The band gap of MnSe (rock salt) is to be brought to 0.33 eV, within 0.01 eV, by choosing the biaxial strain in the (0001) plane. Each run is a PBEsol calculation in GPAW 26.7.0. The available settings are -0.75, 0, +0.75 and +1.5 %. Runs cannot be performed anywhere else.

A first calculation at +1.5 % yields 0.44 eV.
The first run, at the outermost setting, gave a value that is too high. With that, the search can only move in one direction. Next comes 0 %, with a result of 0.29 eV.
A linear estimate from the last two runs puts the target near +0.40 %. We take the closest setting, +0.75 %, and obtain 0.36 eV.
So no available setting reaches 0.33 eV within the tolerance: 0 % and +0.75 % are neighbours whose results lie on either side of it. We settle on +0.75 %, the closer of the two, with 0.36 eV. By linear interpolation the target corresponds to about +0.43 %.